Using vdW-DF-C09 in SIESTA, we look for the share of Cs replaced by Rb that brings the band gap of CsBaI3 (Pnma) to 3.942 eV, allowing a tolerance of 0.004 eV. The structures used here had previously been relaxed with PBEsol. No settings other than 25, 50, 75 and 100 % were considered in the runs.

Starting at 100 %, the result is 3.875 eV. A value that is too low at the very end of the range leaves only one direction open. The search accordingly moves to 50 %, where the result is 3.939 eV. With the result now inside the tolerance, the search ends. It required two runs in all.